Search over pressure for a target minimum direct gap in LiCoO2 (R-3m)

The target is a minimum direct gap of 1.29 eV ± 0.01 eV for LiCoO2 (R-3m). The pressure is varied, and each setting is evaluated with PBE in CP2K 2026.2. The crystal structures used here had previously been relaxed with PBEsol. Only the settings 0, 5, 10 and 15 GPa can be used for the runs.

At 10 GPa, the first calculation yielded 1.26 eV. The value falls short of the target, and with a single point the direction of change is unknown. A second calculation at 15 GPa gave 1.29 eV. This lies within the tolerance, and the search was completed.